The task: find one of 10 crystals of space group Pmm2 whose minimum direct gap is 1.926 eV, within 0.060 eV. We calculate candidates one by one with PBE in GPAW. The crystal structures come from an earlier relaxation with PBEsol.

Each candidate comes with a known mean atomic mass, listed below.

| candidate | mean atomic mass (u) |
|---|---|
| BeCdTeSe | 82.0 |
| Zr3TiO8 | 37.5 |
| Zr3TiS8 | 48.2 |
| Al4As3P | 45.5 |
| HfPbBi2O6 | 90.0 |
| Al4SbAs2P | 51.3 |
| Zr3TiSe8 | 79.4 |
| BC2N | 12.2 |
| MgZnHg2Se4 | 100.8 |
| Al5InSb2As4 | 66.1 |

Earlier results for crystals of space group Pmm2 show that those with a higher mean atomic mass mostly have a smaller minimum direct gap. We use this to guide the choice.

First we calculate Al5InSb2As4. We get 0.670 eV. The value falls short. We choose BC2N, whose mean atomic mass of 12.2 u is lower. The calculation yields 1.891 eV. This crystal fits the target of 1.926 eV. We end the search here.